NiP2 (C2/c), strain normal to the plane. Want -1.41 %, within 0.20 %. Will scan biaxial strain in the (100) plane. PBEsol calculations in VASP. The available settings are -1.6, -0.8, +0.8 and +1.6 %. Nothing in between can be run.

At -1.6 % the value is 1.77 %. Value too high at this point. A crystal that is stretched in a plane usually gets thinner across it, so we try +0.8 % next. The run gives -0.74 %. From a straight line through the last two results: about +1.44 %. Nearest setting, +1.6 %, gives -1.42 %. This meets the target of -1.41 %. Done after three runs.